The question was which biaxial strain in the (0001) plane brings the maximum zone-centre phonon frequency without LO shift of SiS2 (CdI2 type) to 612 cm⁻¹, give or take 3 cm⁻¹. I answered it with HSE06+D3 runs in VASP. The calculations can only be done at -1.5, 0, +1.5 and +3 %, so those are the values to pick from.

The first run, at 0 %, gave 595 cm⁻¹. The value was too low. With one point I didn't know the direction, so I tried +3 %. That gave 560 cm⁻¹. A linear estimate from the last two runs puts the target near −1.5 %. I used −1.5 %, the closest setting available. The result was 614 cm⁻¹. This lies within the tolerance of the target. The search took three runs.